Finding a crystal with a wanted formation energy among crystals that contain strontium

Using PBE in VASP, we will calculate the formation energy of 11 crystals that contain strontium one by one until we find one at -1.58 eV/atom, allowing a deviation of 0.10 eV/atom.

Here is the volume per atom of every candidate, taken from earlier calculations:

| candidate | structure | volume per atom (Å³) |
|---|---|---|
| Cs5Sr2Bi3 | I4/mmm | 52.96 |
| SrMg2 | P6_3/mmc | 31.34 |
| SrCaZr2O6 | Cmmm | 13.87 |
| SrMg | CsCl type | 36.68 |
| SrCaRu2O6 | Imm2 | 12.11 |
| Sr2CaTi2O7 | I4mm | 12.91 |
| SrGa8Ni4 | I4/mmm | 15.14 |
| Sr2HfPbO6 | Amm2 | 15.01 |
| BaSrCa2Nb4O12 | I4mm | 13.47 |
| Sr2SnPbO6 | Fm-3m | 14.81 |
| SrCr2Co6P5 | Pmmn | 12.76 |

Among crystals that contain strontium, those with a larger volume per atom have mostly shown a higher formation energy in earlier results. That rule guides the choice here.

Starting with Sr2HfPbO6, the calculation yields -2.49 eV/atom. That falls short, so the next candidate is SrMg2, with a larger volume per atom of 31.34 Å³. Its result is -0.10 eV/atom. The value lies above the target. A crystal with a smaller volume per atom is therefore next: SrGa8Ni4, whose volume per atom is 15.14 Å³. It gives -0.35 eV/atom. So far the search has not found a match. From the results and the rule that guided the search, the crystal we want should have a volume per atom between 15.01 Å³ and 15.14 Å³, yet none of the remaining candidates falls in that range. The closest result came from Sr2HfPbO6, with -2.49 eV/atom.